Setting the electron affinity of SnBiSbTe4 (single layer) by varying the biaxial strain in its plane

The question is this. At which biaxial strain in its plane does the electron affinity of SnBiSbTe4 (single layer) reach 4.769 eV, within 0.040 eV? Calculations with PBE in VASP will answer it. Calculations are available only at the following settings: -3, -1.5, 0, +1.5 and +3 %.

At +1.5 %, the starting point, the value is 4.598 eV.
The value is too low, but one run gives no direction. A further run at -1.5 % is needed. It yields 4.177 eV.
The last two runs define a straight line. It meets the target at roughly +2.7 %. The closest setting available is +3 %, with a result of 4.787 eV.
The target of 4.769 eV is thus met. The search required three runs.